# A search over the thickness of a hydrogen-capped film with (110) faces for a chosen band gap of Si (diamond)

The question here is which thickness of a hydrogen-capped film with (110) faces brings the band gap of Si (diamond) to 1.704 eV within 0.060 eV, and we address it with HSE06@PBE in GPAW 26.7.0. The calculations start from structures that had already been relaxed with PBEsol. Runs were possible at 3.8, 5.8, 7.7 and 9.6 Å and at no other settings, which limits the question to these points.

Starting at 5.8 Å, the calculation returns 2.160 eV.

The value is too high. Because one run cannot indicate the direction, a second one at 9.6 Å is needed, and it gives 1.681 eV. This meets the target of 1.704 eV within the tolerance, and the search stops.